I now ask what thickness of a film with (010) faces brings the density of states near the Fermi level of Ta3CN2 (Cm) to 0.59 states/eV per atom, allowing a tolerance of 0.02 states/eV per atom. To find out, I carried out a series of PBEsol calculations in VASP 6.6.1. The available data are limited to the settings 4.4, 5.9, 7.4 and 8.9 Å.

The first run, at 7.4 Å, gives 0.54 states/eV per atom. The value is below the target, and a single run does not show which way to go. A second calculation at 8.9 Å gives 0.46 states/eV per atom. The last step went the wrong way, so I turned to 5.9 Å, on the other side. This gives 0.60 states/eV per atom. That is close enough to 0.59 states/eV per atom, and the search is complete.

The table below lists all the runs described above, in the order in which I made them.

| thickness (Å) | DOS within 0.2 eV of the Fermi level (states/eV per atom) |
|---|---|
| 7.4 | 0.54 |
| 8.9 | 0.46 |
| 5.9 | 0.60 |